This search aimed to find the strain along [11-20] under uniaxial stress that brings the band gap of ZnS (wurtzite) to 2.074 eV, within 0.007 eV. All runs used PBEsol in VASP. The possible settings were -3.6, -2.4, -1.2 and 0 %, and runs were restricted to these.

The first run, at 0 %, gave 2.155 eV.

After the first run at the end of the range gave too high a value, the only settings left were on one side of it. We ran -2.4 % next. The result was 2.072 eV.

That result met the target of 2.074 eV, and no further runs were made.

An interpolation between the runs gave about -2.34 % as the setting for exactly 2.074 eV.